Which of 12 crystals that contain germanium has a minimum direct gap of 1.96 eV, within 0.10 eV, is determined by calculating the minimum direct gap of one candidate at a time with PBE in VASP 6.6.1. The table below lists the mean nearest-neighbour distance of each candidate, taken from earlier calculations.

```
candidate           mean nearest-neighbour distance (Å)
SiGeSn2O8 (C2/m)                                 1.8795
La3Ge2N3O4 (Immm)                                2.1441
Lu2SiGeO7 (Pm)                                   1.7726
GeSnO4 (Pmmm)                                    1.9758
GePbB12 (P4/mmm)                                 1.8869
Na4GeCS6 (Cm)                                    2.2340
SiGe5N8 (I-4)                                    1.8192
GeSnC14 (P-42m)                                  1.6840
Zr2HfGe3O9 (P-3m1)                               2.0848
MgGeO3 (R32)                                     1.9530
Ge2TeSe (R-3m)                                   2.8887
Si2Ge (Imm2)                                     2.3853
```

The selection relies on a trend seen in earlier results for crystals that contain germanium: a larger mean nearest-neighbour distance mostly accompanies a smaller minimum direct gap.

The first candidate is Lu2SiGeO7, with a calculated minimum direct gap of 4.06 eV. With the value too high, the next choice is Si2Ge, whose mean nearest-neighbour distance of 2.3853 Å is larger. The calculation gives 1.08 eV. From the last two results, a linear estimate locates the target at a mean nearest-neighbour distance of about 2.2044 Å. Na4GeCS6, at 2.2340 Å, is the closest candidate left and gives 1.40 eV. The last two results, taken on a straight line, reach the target at a mean nearest-neighbour distance of approximately 1.9692 Å. The candidate closest to this value is GeSnO4 (1.9758 Å), for which the result is 0.41 eV. The result for GeSnO4 moved away from the target, contrary to the rule of thumb, so the mean nearest-neighbour distance alone does not determine the outcome. The search continues. Since the value falls short of the target, the search moves to a smaller mean nearest-neighbour distance and takes SiGe5N8 (1.8192 Å). Its result is 2.04 eV. This meets the target within the tolerance, and the crystal sought is thus identified.